### Adjusting biaxial strain in the (001) plane to set the volume per atom of CrGe (P2_13)

The aim is to find the biaxial strain in the (001) plane at which the volume per atom of CrGe (P2_13) equals 12.515 Å³ to within 0.020 Å³. Calculations were performed with PBEsol in VASP. Within this data set, the setting takes the values -3, -2, -1 and 0 % only.

The initial calculation at 0 % yields 12.981 Å³. The value obtained so far is too high, and stretching a crystal usually gives it more volume. The search therefore moved to -1 %, where the result is 12.814 Å³. The last two results, connected by a straight line, meet the target at about -2.8 %. At -3 %, the closest available setting, the result is 12.511 Å³. This value lies within the tolerance of the target, and the search stops here.

The complete set of runs, in the order performed, is given in the following table.

```
strain (%)  volume per atom (Å³)
0                         12.981
-1                        12.814
-3                        12.511
```